Finding the strain along [001] under uniaxial stress that gives Mn5NiGeSn (Amm2) a chosen volume per atom

The task was to set the strain along [001] under uniaxial stress so that Mn5NiGeSn (Amm2) had a volume per atom of 12.868 Å³, within 0.004 Å³. Calculations with PBE in VASP answered it. The available settings were -1.5, -1, -0.5 and 0 %. No others could be used.

We started at 0 %. The result was 12.923 Å³. So far the result was too high. It is known that stretching a crystal usually gives it more volume. That pointed to -1 % as the next setting. The run gave 12.865 Å³. That met the tolerance. The search was over after two runs. The runs, interpolated, put exactly 12.868 Å³ at about -0.948 %.